### Elastic constant C12 of Si3Ge3N8 (R-3m) as a function of share of Si replaced by Sn

The aim is to find the share of Si replaced by Sn at which Si3Ge3N8 (R-3m) has an elastic constant C12 of 117.7 GPa, within 0.8 GPa. Method: PBE in the unnamed code. The search is limited to 0, 33.3, 66.7 and 100 %, as runs at other settings are not possible.

Starting at 0 % gives 123.4 GPa.

Starting at the extreme setting left a value that is too high. Every remaining setting lies on one side. The next run uses 66.7 % and gives 118.1 GPa. That result is close enough to 117.7 GPa. The search stops after two runs.